# Picking a crystal by its minimum direct gap among films that contain nitrogen

Which of these 14 films that contain nitrogen has a minimum direct gap of 1.37 eV, within 0.10 eV? We'll check them one by one, using PBE in VASP.

We already know the mean nearest-neighbour distance of each candidate from earlier calculations. Here they are.

```
candidate           crystal structure                     film  mean nearest-neighbour distance (Å)
MgAl2N2(11-20)                   R-3m                    6.1 Å                                1.909
Si2N2O(110)                    Cmc2_1                   14.2 Å                                1.667
Y2Sc3N5(010)                     Immm                    9.4 Å                                2.242
Lu2Sc4Al3N9(10-10)                  –   8 Å, Lu at the surface                                2.034
LiZnN(110)                          –  10 Å, Li at the surface                                2.069
ZrWN2O2(010)                       Pc                   10.2 Å                                1.937
BN(110)                   zinc blende                    3.8 Å                                1.488
Hf2SN2(11-20)                P6_3/mmc                    3.6 Å                                2.129
Al2Ga2PN3(110)                   Fmm2                   11.9 Å                                1.947
MgSnN2(11-20)                    P3m1                    3.5 Å                                1.969
Sc5InN6(010)                     Cmmm                   13.7 Å                                2.218
ScAl2GaN4(010)                     Cm                    8.1 Å                                1.891
AlGaAsN(11-20)                   P3m1                    5.4 Å                                2.015
LiSi2N3(110)                   Cmc2_1                    4.6 Å                                1.731
```

Earlier results for films that contain nitrogen show a pattern. Those with a larger mean nearest-neighbour distance mostly have a smaller minimum direct gap. We use that to pick the next candidate.

1. The first run is Lu2Sc4Al3N9(10-10), and it gives 0.53 eV.
2. The value is too low, so we move to a smaller mean nearest-neighbour distance. We take ScAl2GaN4(010) (1.891 Å) and get 2.18 eV.
3. The straight line through the last two results hits the target near 1.961 Å in mean nearest-neighbour distance. Of the crystals left, MgSnN2(11-20) is nearest, with 1.969 Å. It comes out at 1.34 eV.

So this is the crystal we were looking for.